## Which of the crystals that contain lead has the band gap we are after?

Which of 13 crystals that contain lead has a band gap of 0.425 eV, to within 0.100 eV? We calculate the band gap for one candidate at a time, using LDA (VWN) in FLEUR. These calculations start from crystal structures that had been relaxed with another method, namely PBE. The following table gives the mean atomic mass of each candidate. These values are already known.

```
candidate,structure,mean atomic mass (u)
CaTiBePb2,P4/nmm,102.3
PbO2,rutile,79.7
Pb6SeS5,C2/m,123.5
LaCuPb,P6_3/mmc,136.6
Cd2Pb2Se3S,Pm,113.5
Ni3PtPb4,R3m,150.0
Ca2PbO4,Pbam,50.2
PbBiSbO6,P312,70.4
Ba3PbF8,Pm-3m,64.3
HfPbSO2,P4/mmm,89.9
Zn2PbAsP,P4mm,88.8
PbZrO3,Pnma,69.3
CsPbF3,cubic perovskite,79.4
```

For crystals that contain lead, earlier results suggest that the band gap is mostly smaller where the mean atomic mass is higher. This is our guide in choosing the next candidate.

1. We start with PbBiSbO6, whose band gap comes out as 0.846 eV.
2. The result is above the target, so the next candidate should have a higher mean atomic mass. We choose CsPbF3, with 79.4 u, and get 2.792 eV.
3. The result for CsPbF3 has moved away from the target, against the rule of thumb, so mean atomic mass is not all that counts. We carry on with the search. We are above the target, so we go to Pb6SeS5, whose mean atomic mass is higher at 123.5 u. This gives 0.297 eV.
4. The last two results define a straight line that reaches the target at a mean atomic mass of about 121.2 u. Cd2Pb2Se3S, with 113.5 u, is the closest of the remaining crystals, and it gives 0.396 eV.

This is close enough, so this crystal is our answer after four runs.